We searched for the pressure that brought the volume per atom of ZrTaSi2 (Pmmm) to 15.69 Å³, within 0.08 Å³, using PBE calculations in VASP. Runs were limited to 0, 4, 8, 12 and 16 GPa, and the answer was sought among these settings only.

A first run was made at 4 GPa. It gave 16.50 Å³. The result was too high, and it is known that pressure lowers the volume per atom. The search therefore moved to 12 GPa, which gave 15.72 Å³. The value fell within the tolerance around the target of 15.69 Å³, which ended the search.